The aim is to find the biaxial strain in the (0001) plane at which the volume per atom of TaMoSe4 (P-6m2) reaches 20.882 Å³, to within 0.060 Å³. Calculations with rev-vdW-DF2 in VASP are used for this. Calculations are restricted to -1.2, 0, +1.2 and +2.4 %, with no values in between.

A first run at 0 % yields 21.291 Å³. Current value: too high. As stretching a crystal usually gives it more volume, the search turns to -1.2 %, which returns 20.887 Å³. That is close enough to 20.882 Å³, and the search finishes here.